**Search among crystals that contain cadmium for a crystal with a prescribed volume per atom**

It was to be determined which of 11 crystals that contain cadmium has a volume per atom of 14.1 Å³ within 0.5 Å³. Candidates were calculated one after the other using MACE at the MACE-MPA-0 level.

The mean atomic mass was available for every candidate in advance and is tabulated below.

```
candidate            mean atomic mass (u)
CaCdC2O6 (P2_1/c)                   27.25
Mg2Zn3CdO6 (Pmmm)                   37.76
CaZn6CdS8 (P-42m)                   50.08
CdAg2 (cubic Laves)                109.38
Ba4CdO5 (I4/m)                      74.17
CdCuSnO3 (Pmm2)                     57.11
Cd2Sn2SeS3 (Pm)                     79.67
Cd2PI (R-3m)                        95.67
YCd4SbS4 (P4/mmm)                   78.85
Mg2Cd2SO3 (P4/mmm)                  44.19
CdNiPCl (I-4m2)                     59.38
```

For crystals that contain cadmium, it was found earlier that the volume per atom is mostly larger where the mean atomic mass is higher. This trend is used in selecting candidates.

1. For YCd4SbS4, calculated first, the result was 25.7 Å³.
2. The value exceeds the target. Accordingly, CaCdC2O6, whose mean atomic mass is lower at 27.25 u, was calculated next and yielded 12.7 Å³.
3. A linear estimate from the last two results placed the target at a mean atomic mass of about 32.81 u. The nearest candidate left was Mg2Zn3CdO6 (37.76 u), which gave 10.7 Å³.
4. For Mg2Zn3CdO6, the deviation from the target increased, in contradiction to the rule of thumb. Factors other than the mean atomic mass must contribute, and further candidates were considered. Since the last result was too low, a candidate with a higher mean atomic mass was taken. For CdCuSnO3 (57.11 u), 18.4 Å³ was obtained.
5. A linear estimate from the last two results indicated a mean atomic mass of about 46.30 u. The nearest remaining candidate, Mg2Cd2SO3 (44.19 u), yielded 14.0 Å³.

This crystal is therefore the one that was sought, and the search is ended.